## Screening crystals of space group R-3 that contain oxygen for a target longitudinal speed of sound

Target: a longitudinal speed of sound of 5.26 km/s, within 0.20 km/s. Candidates: 10 crystals of space group R-3 that contain oxygen. Method: PBEsol in VASP, one candidate at a time. Known mean atomic mass of each candidate:

```
candidate	mean atomic mass (u)
TlSbO3	74.83
La2MnCdO6	54.12
SnPbO3	74.78
CaMgSi2O6	21.65
CaMgGe2O6	30.56
KAlC2O6	18.61
ZnCdC2O6	29.78
TeSO6	31.96
CaMgC2O6	18.44
La2TiPbO6	62.89
```

In earlier results for crystals of space group R-3 that contain oxygen, the mean atomic mass and the longitudinal speed of sound mostly move in opposite directions. A higher mean atomic mass points to a lower longitudinal speed of sound. This guides the search.

The first candidate is CaMgC2O6. Its longitudinal speed of sound comes out as 7.40 km/s.

Too high. We pick a candidate with a higher mean atomic mass, La2MnCdO6 (54.12 u). The result is 5.24 km/s.

This is the crystal the search looked for.